The aim is to find which of 10 films that contain ruthenium has a maximum atomic spin moment of 1.0 μB, within 0.1 μB. The maximum atomic spin moment is calculated for one candidate at a time with PBE in SIESTA. Values of density of states near the Fermi level from earlier calculations are collected for all candidates in the following table.

| candidate | crystal structure | film | DOS within 0.2 eV of the Fermi level (states/eV per atom) |
|---|---|---|---|
| Fe3RuSi4(001) | – | 9 Å, Ru at the surface | 0.9 |
| CoNi3PtRu(100) | – | 13 Å, Ru at the surface | 1.4 |
| SrRuO3(001) | Pnma | 11.2 Å | 0.5 |
| Fe5Ni7Ru2(001) | – | 9 Å, Ru at the surface | 1.2 |
| CoNi2CuRu(001) | – | 12 Å, Ru at the surface | 1.3 |
| Co4Ru(10-10) | – | 11 Å, Ru at the surface | 1.1 |
| FeRu4(10-10) | – | 12 Å, Fe at the surface | 1.2 |
| CoRu4(10-10) | – | 12 Å, Co at the surface | 1.2 |
| Co2PdRuSi4(100) | – | 9 Å, Pd at the surface | 0.7 |
| AlCo2Ru(110) | – | 8 Å, Ru at the surface | 1.1 |

For films that contain ruthenium, earlier results show that a higher density of states near the Fermi level mostly goes with a larger maximum atomic spin moment, and the choice of candidates followed this trend. For the first candidate, CoNi2CuRu(001), the result is 1.7 μB. Because this is too high, we move to a lower density of states near the Fermi level and calculate Co4Ru(10-10), whose density of states near the Fermi level is 1.1 states/eV per atom. This gives 1.7 μB. The value lies above the target. The next candidate, Co2PdRuSi4(100), has a lower density of states near the Fermi level of 0.7 states/eV per atom and gives 0.4 μB. From a straight line through the last two results, the target should lie at a density of states near the Fermi level of about 0.9 states/eV per atom. Fe3RuSi4(001), at 0.9 states/eV per atom, is the nearest of those left and gives 1.0 μB. The search stopped here, since this crystal gives the required value within the tolerance.